## Setting the pressure to hit a target volume per atom for TiSiC2 (P3m1)

The question was which pressure brings the volume per atom of TiSiC2 (P3m1) to 11.44 Å³, give or take 0.03 Å³. I answered it with PBE runs in VASP. The calculations can only be done at 0, 3, 6, 9 and 12 GPa, so those are the values to pick from.

At 0 GPa, the result was 11.82 Å³.

The value so far is too high. We know that pressure lowers the volume per atom. So I tried 3 GPa next. It gives 11.63 Å³.

A straight line through the two latest results hits the target near 6.0 GPa. The nearest setting is 6 GPa, and there the result was 11.45 Å³.

This lies within the tolerance of the target. The search took three runs.

This table sums up the runs above, in order.

| pressure (GPa) | volume per atom (Å³) |
|---|---|
| 0 | 11.82 |
| 3 | 11.63 |
| 6 | 11.45 |